Adjusting the share of Cd replaced by Zn to reach a wanted transverse speed of sound in CdTe (zinc blende)

The transverse speed of sound of CdTe (zinc blende) depends on the share of Cd replaced by Zn. We look for the share of Cd replaced by Zn at which it equals 1.654 km/s, within 0.020 km/s. All runs use PBEsol in Quantum ESPRESSO. The calculations are limited to the settings 0, 25, 50, 75 and 100 %.

A first calculation at 0 % yields 1.560 km/s. A first result below the target at the outermost setting leaves only one direction open. The search therefore turns to 50 % and finds 1.765 km/s. We draw a straight line through the last two results. It meets the target near 23 %. We run at 25 %, the closest setting, and get 1.655 km/s. The result agrees with the target 1.654 km/s within the tolerance. We stop after three runs.

All runs from this exercise are collected in the following table. The order is the order of calculation.

```
share replaced (%)	transverse speed of sound (km/s)
0	1.560
50	1.765
25	1.655
```